# Search over pressure for a target elastic constant C44 of Cu (fcc)

At which pressure does the elastic constant C44 of Cu (fcc) reach 85.27 GPa, within 0.60 GPa? Calculations with PET-OMAD-S in UPET answer this. Runs are possible only at 0, 1.5, 3 and 6 GPa.

The first run, at 0 GPa, gives 83.77 GPa.

At the extreme setting of the first run, the value is too low. This leaves settings on one side only. The search moves to 3 GPa. It gives 89.89 GPa.

The results at 0 GPa and 3 GPa lie on either side of the target. The run at 1.5 GPa lies between them and gives 86.91 GPa.

No setting meets the target. The target 85.27 GPa falls between the results for 0 GPa and 1.5 GPa, which are neighbours. Both miss the tolerance. The nearer one is 0 GPa, at 83.77 GPa. Linear interpolation gives about 0.7 GPa.